# Setting the uniaxial stress of CaGa2S4 (Cccm) through the choice of strain along [100] under uniaxial stress

At which strain along [100] under uniaxial stress does the uniaxial stress of CaGa2S4 (Cccm) come to 1.51 GPa, within 0.20 GPa? This is determined with PET-OMAD-S in UPET 0.3.1. Computations were restricted to -1.5, -0.75, +0.75 and +1.5 %.

We start at +0.75 %, which gives 0.82 GPa. The result is too low. It is known that more stretching needs more tensile stress, which points to +1.5 %. The run at +1.5 % gives 1.63 GPa. The result matches the target of 1.51 GPa within tolerance, and no further runs are needed.